Search over share of Si replaced by Sb for a given lattice parameter a in Fe11Si5 (Pm-3m)

Calculations with PET-OMat-S in UPET serve to determine the share of Si replaced by Sb at which Fe11Si5 (Pm-3m) reaches a lattice parameter a of 5.55 Å, within 0.01 Å. Calculations can be carried out only at the following settings: 0, 5, 10 and 20 %.

Starting at 5 %, the result is 5.58 Å. To find the direction, a second run is made at 10 %, because the first value is too high. The result is 5.60 Å. The last step went the wrong way, so the next run is at 0 %, on the other side. It gives 5.55 Å. The search is complete, since this value is within the tolerance.